Which of 10 crystals that contain tungsten has a phonon-limited resistivity at 300 K of 15 μΩ cm, within 1 μΩ cm? We calculate the phonon-limited resistivity at 300 K one candidate at a time with r2SCAN in the unnamed code.

The following table collects the Drude plasma energy of the candidates from earlier calculations.

| candidate | Drude plasma energy (eV) |
|---|---|
| VW2CN2 (Amm2) | 4.345 |
| NbW2CN2 (Amm2) | 4.382 |
| TaWC (P3m1) | 5.827 |
| TiTa2W (Heusler) | 7.528 |
| Zr3WSi2 (Fmm2) | 3.703 |
| Ta2WMo3 (P4/mmm) | 7.043 |
| IrWGe2 (Heusler) | 5.665 |
| WMoN (R3m) | 4.544 |
| Co2WMo (Cmmm) | 6.569 |
| TiIrWMo (F-43m) | 4.251 |

For crystals that contain tungsten, earlier results show that the phonon-limited resistivity at 300 K mostly falls as the Drude plasma energy rises, with a higher Drude plasma energy giving a lower phonon-limited resistivity at 300 K. This steers the search.

1. The first candidate is Co2WMo, and its phonon-limited resistivity at 300 K comes out at 7 μΩ cm.
2. The result is too low, so we move to a crystal with a lower Drude plasma energy: IrWGe2, with 5.665 eV. It gives 31 μΩ cm.
3. The linear estimate through the last two points is a Drude plasma energy of 6.268 eV. The nearest candidate still open is TaWC, with 5.827 eV. The result is 12 μΩ cm.

With three runs complete, we find no crystal that meets the goal of 15 μΩ cm. The data and the guiding rule call for a Drude plasma energy from 5.665 eV to 5.827 eV, and no untried candidate lies in that window. The closest we get is 12 μΩ cm, for TaWC.